The effective electron mass across crystals of space group R-3m that contain nitrogen and the search for a match

Among 11 crystals of space group R-3m that contain nitrogen, we look for one with an effective electron mass of 0.35 mₑ, within 0.01 mₑ, calculating the effective electron mass with PBE in CP2K for one candidate at a time. Structural relaxation was carried out separately, with PBEsol, ahead of these calculations.

The following table collects the band gap for each candidate, as obtained in earlier calculations.

| candidate | band gap (eV) |
|---|---|
| Al4InN5 | 2.9 |
| Hf5SiN8 | 1.2 |
| Y2ScGaN4 | 0.6 |
| Sc2Ga2InN5 | 1.6 |
| Hf2AgN3 | 1.7 |
| ScAl2GaN4 | 1.3 |
| HfGe5N8 | 0.9 |
| ZrCdN2 | 1.8 |
| Zr5SiN8 | 0.7 |
| Y2ScInN4 | 0.8 |
| Y4InN5 | 0.7 |

Among crystals of space group R-3m that contain nitrogen, a larger band gap has mostly gone together with a larger effective electron mass in earlier results. This trend guides which candidate we try next.

The first candidate is HfGe5N8, with an effective electron mass of 0.16 mₑ.

The result falls short of the target, which points to a larger band gap. We therefore take Hf2AgN3 (1.7 eV) and obtain 0.44 mₑ.

Following a straight line through the previous two results, the target lies at a band gap of about 1.4 eV. We therefore take ScAl2GaN4, whose band gap of 1.3 eV is closest among the rest, and obtain 0.47 mₑ.

Against expectation, the value for ScAl2GaN4 moved away from the target, so the band gap is only part of the picture. We continue nonetheless. Since the value is too high, the next candidate should have a smaller band gap. We chose Hf5SiN8, with 1.2 eV, and found 0.35 mₑ.

This is close enough to 0.35 mₑ to satisfy the tolerance, and we take this crystal as the result.